The electron affinity is to be 4.530 eV, within 0.200 eV, for one of 13 films with (001) faces that contain oxygen. Candidates are calculated singly with HSE06@PBE, using GPAW. All structures were first relaxed using PBE. The candidates and their band gaps, as found in earlier calculations, are given in the table.

| candidate | crystal structure | film | band gap (eV) |
|---|---|---|---|
| GeO2(001) | rutile | 10.2 Å | 2.08 |
| Sr2ZrHfO6(001) | P2_1/c | 8.8 Å | 5.10 |
| Si2SnO6(001) | C2/c | 10.2 Å | 3.04 |
| Ga2Ge2O7(001) | C2/c | 9.3 Å | 4.50 |
| NbInO4(001) | P2/c | 10.4 Å | 4.31 |
| SnSiO4(001) | P2_1 | 9.4 Å | 4.28 |
| TaNO(001) | P2_1/c | 10.3 Å | 3.13 |
| NaBiO2(001) | C2/c | 7.2 Å | 2.21 |
| GaBiO3(001) | C2/m | 13.8 Å | 3.20 |
| Hf3W2O10(001) | – | 8 Å, W at the surface | 1.49 |
| MgGeO3(001) | C2/m | 11.9 Å | 4.19 |
| LuTaO4(001) | P2/c | 10.5 Å | 5.35 |
| SnO2(001) | Pbcn | 5.3 Å | 2.16 |

Earlier results for films with (001) faces that contain oxygen show that those with a larger band gap mostly have a smaller electron affinity. This guides the choice. Starting with MgGeO3(001), the calculated electron affinity is 4.293 eV. Too low. We therefore take GaBiO3(001), whose band gap is smaller (3.20 eV), and obtain 2.915 eV. Against expectation, GaBiO3(001) moved away from the target. The band gap is therefore not decisive on its own. The search continues. Since the value falls short of the target, we choose a smaller band gap: GeO2(001) (2.08 eV), which gives 6.303 eV. Linearly, the target corresponds to a band gap of about 2.67 eV. Among the remaining crystals, Si2SnO6(001), with 3.04 eV, is nearest. It gives 5.617 eV. Since the value exceeds the target, we choose a larger band gap: TaNO(001) (3.13 eV), which gives 4.540 eV. This crystal therefore meets the requirement, which ends the search.